We seek the share of Pt replaced by Pd at which Pt3Sn4 (C2/m) has a density of 9.0 g/cm³, to within 0.1 g/cm³, and we use PBEsol in VASP 6.6.1 to find it. Our calculations admit no settings other than 0, 16.7, 66.7, 83.3 and 100 %.

We start the search at 16.7 %, which gives 11.5 g/cm³.
The result lies above the target. Since a single run does not show the direction, we try 0 % next and obtain 12.0 g/cm³.
Moving the wrong way on the last step, we switch to 66.7 %, on the other side, and find 10.0 g/cm³.
Still short of the target after a step in the right direction, we go on to 83.3 % and obtain 9.6 g/cm³.
The last change points the right way without reaching the target, so we push on to 100 %. There we find 9.1 g/cm³.
The result is close enough to the target of 9.0 g/cm³, so no further run is needed.